Lattice parameter a of HfS (WC type) versus share of Hf replaced by Zr: search for a target value

We search for the share of Hf replaced by Zr that brings the lattice parameter a of HfS (WC type) to 3.412 Å, within 0.003 Å, using PBE calculations in VASP. The available settings are limited to 0, 33.3, 66.7 and 100 %.

We start at 66.7 % and obtain 3.433 Å. The value is too high. With a single run the direction is unclear, so a second run is made at 0 %. It gives 3.392 Å. By linear estimate from the last two runs, the target lies at about 33 %. The run at 33.3 %, the nearest setting available, gives 3.413 Å. This lies within the tolerance, and the search is complete.